Screening crystals that contain nickel by maximum atomic spin moment

Which of 12 crystals that contain nickel has a maximum atomic spin moment of 0.4 μB, within 0.1 μB? Each candidate is calculated in turn. The calculations use PBE in VASP 6.6.1. The table below shows the volume per atom for each candidate. These values come from earlier calculations.

| candidate | volume per atom (Å³) |
|---|---|
| V6NiSi (Pm-3) | 12.9 |
| Mn6Ni16As7 (Fm-3m) | 12.5 |
| NiCu3Ir2 (P-3m1) | 12.9 |
| MnNi4PC2 (I4/mcm) | 9.6 |
| FeNi3 (Pmmn) | 11.1 |
| SrGa3Ni (Cmcm) | 19.6 |
| Fe2CoNi (R3m) | 11.4 |
| Ca3MgNi14 (R3m) | 13.8 |
| Co2Ni2CuPd (P3m1) | 12.0 |
| Sc2Al3Ni4C3 (Cmcm) | 12.2 |
| CaLu2In7Ni2 (R-3m) | 23.0 |
| Ti8NiCu3 (P4/mmm) | 15.3 |

Earlier results for crystals that contain nickel show a trend. Those with a larger volume per atom mostly have a smaller maximum atomic spin moment. This guides the choice. The rule applies only to crystals that contain nickel. The first candidate is Ti8NiCu3. Its maximum atomic spin moment comes out at 0.0 μB. That is too low. The next candidate has a smaller volume per atom. It is Ca3MgNi14, with a volume per atom of 13.8 Å³. It gives 0.5 μB. This is the crystal sought. The search is complete.